Here the biaxial strain in the (001) plane is varied until the calculated strain normal to the plane of YSe (rock salt) lies within 0.05 % of -0.30 %. All runs use PBEsol in VASP. Calculations are limited to a fixed set of settings, namely -2.4, -1.2, +1.2 and +2.4 %.

The initial run is made at +2.4 % and returns -0.55 %.

The latest result is too low. The next setting is taken from the side indicated by the fact that a crystal that is stretched in a plane usually gets thinner across it, so the search proceeds to +1.2 %, where the value is -0.29 %. With this, the target of -0.30 % is met within the tolerance, and no further runs are needed.